For Cu2SiSe3 (Cc), we look for the biaxial strain in the (010) plane at which the band gap comes to 0.87 eV, within 0.01 eV. Each run is a calculation with r2SCAN+D3(BJ) in VASP 6.6.1. These calculations start from structures that had been relaxed with r2SCAN, not with the method used for the values themselves. Calculations are available only at the following settings: -2.4, -1.6, -0.8 and 0 %.

At -0.8 %, the first calculation gives 0.75 eV. The result is too low, but one run says nothing about the direction. A second run at -1.6 % gives 0.81 eV.

Taking the last two runs and joining them with a straight line, we expect the target at roughly -2.40 %. The closest available setting, -2.4 %, gives 0.87 eV. This lies close enough to the target, and we stop here.